Sought is the pressure at which AlGaAu6H12 (R-3m) has a lattice parameter a of 6.81 Å (within 0.05 Å). Calculations with rev-vdW-DF2 in Quantum ESPRESSO 7.5 are used for this. Runs can be performed at the following settings only: 0, 1, 2 and 3 GPa.

The search is started at 0 GPa, where 6.89 Å results.
It is known that pressure usually shortens the lattice parameters. With the current value too high, the search was therefore moved to 1 GPa, which gave 6.66 Å.
No available setting gives a result within the tolerance. The target of 6.81 Å lies between the results for the neighbouring settings 0 GPa and 1 GPa, but neither result is close enough. The closest is 0 GPa, with 6.89 Å. A straight line between the two results reaches 6.81 Å at about 0.3 GPa.